This page records a search among 9 crystals of space group Pm-3m that contain selenium for a shear modulus of 37.58 GPa (tolerance 0.90 GPa). Calculations were done one by one with PBEsol in the unnamed code. From earlier calculations I have the formation energy for every candidate:

| candidate | formation energy (eV/atom) |
|---|---|
| AlIn3Se4 | -0.3987 |
| Sn3PbSe4 | -0.4610 |
| La4SeS3 | -2.1854 |
| In4SeS3 | -0.4432 |
| CaSn3Se3S | -0.8510 |
| Ca3VSe4 | -1.5341 |
| Al3InSe4 | -0.4003 |
| La4Se3S | -2.0734 |
| CaSn3Se4 | -0.8515 |

For crystals of space group Pm-3m that contain selenium, earlier results point to a pattern: a higher formation energy usually comes with a lower shear modulus. That is what I went by here.

For Sn3PbSe4, the first one I calculated, the shear modulus is 30.33 GPa.

To bring the value up I chose CaSn3Se3S, with a lower formation energy (-0.8510 eV/atom). It gives 29.61 GPa.

For CaSn3Se3S the value went the wrong way despite its formation energy. The rule of thumb does not hold every time, and I carried on. To bring the value up I chose Ca3VSe4, with a lower formation energy (-1.5341 eV/atom). It gives 37.46 GPa.

That is close enough to 37.58 GPa, so the search ends with this crystal.